For AlInO3 (R3m), which strain along [0001] under uniaxial stress gives a mean nearest-neighbour distance of 1.9499 Å? Within 0.0006 Å is close enough. Calculations with SevenNet-l3i5+D3(BJ) in SevenNet will tell. We can only run the calculations at -0.8, 0, +0.8 and +1.6 %.

We start at -0.8 %. The result is 1.9420 Å. So far the value is too low. Since stretching a crystal usually moves its atoms apart, the search moves to 0 %. The result is 1.9464 Å. From the last two runs, a linear estimate gives roughly +0.64 %. The closest setting we can use is +0.8 %. There the value is 1.9501 Å. The result falls within the tolerance. No further runs are needed.